# Tuning the band gap of ZrSO (P4/nmm) through the strain along [110] under uniaxial stress

Which strain along [110] under uniaxial stress brings the band gap of ZrSO (P4/nmm) to 1.850 eV, give or take 0.006 eV? The answer comes from HSE06@PBE calculations in GPAW. Before these calculations, the crystal structures had been relaxed with PBEsol. At present, the runs are limited to 0, +1, +2 and +3 %.

At +1 %, the starting run gives 1.807 eV.

This is too low, and one run does not show which way to go, so a second run follows at 0 %. It gives 1.770 eV.

By a linear estimate from the last two runs, the target lies at about +2.2 %. Running at +2 %, the nearest available setting, gives 1.847 eV.

That result is close enough to 1.850 eV, and the search stops after three runs.